The aim is to find the share of Ga replaced by Al that brings the density of GaIr (CsCl type) to 15.236 g/cm³, with a tolerance of 0.100 g/cm³. Runs were done with r2SCAN+rVV10 in VASP 6.6.1. It should be kept in mind that calculations are possible at 0, 25, 50, 75 and 100 % and at no other settings.

A first calculation was made at 75 %, giving 14.182 g/cm³. Because the value lies below the target and the direction is unknown after one run, a run at 25 % followed. It gives 15.257 g/cm³. That lies within the tolerance, and no further runs were needed. Interpolating between the runs, a value of exactly 15.236 g/cm³ is estimated at about 26.0 %.